**Crystals that contain germanium: screening by bulk modulus**

Goal: which of 15 crystals that contain germanium has a bulk modulus of 60 GPa, within 7 GPa? Bulk modulus calculated one candidate at a time, with PET-OMat-S in UPET 0.3.1. The table lists the volume per atom for each candidate. These values come from earlier calculations.

| candidate | structure | volume per atom (Å³) |
|---|---|---|
| GePb4Te5 | R-3m | 33.69 |
| W3Si4Ge2 | C2/m | 14.25 |
| NiGeTeS | R3m | 18.99 |
| Ir4SiGe3 | Pm | 15.68 |
| Si7GeC8 | R3m | 10.69 |
| SiGe | zinc blende | 21.95 |
| MoGe2C3 | P6_3mc | 12.51 |
| Ti6CrGeC4 | P-6m2 | 12.23 |
| CsGeI2Cl | Pmmm | 39.26 |
| CrAl2FeGe2 | P-4m2 | 15.00 |
| Fe2SiGe3 | Fmm2 | 14.01 |
| Co2Ni6Si3Ge | P3m1 | 11.09 |
| Hf8AlGe3 | P422 | 19.62 |
| Ni3Pd3Si2Ge | Pm | 13.19 |
| Si5Ge2Sn5 | P3m1 | 26.94 |

We pick using a trend seen before in crystals that contain germanium. Those with a larger volume per atom mostly have a lower bulk modulus. The trend is not assumed beyond crystals that contain germanium. First candidate: CrAl2FeGe2. Bulk modulus: 106 GPa. The value is too high. With a larger volume per atom of 21.95 Å³, SiGe is next and gives 72 GPa. From the last two results, a straight line points to a volume per atom of about 24.40 Å³. Ran Si5Ge2Sn5 (26.94 Å³): 50 GPa. Search stopped. The results so far and the search rule say the wanted crystal should have a volume per atom between 21.95 Å³ and 26.94 Å³. No untried candidate falls in that range. Closest result: Si5Ge2Sn5, with 50 GPa.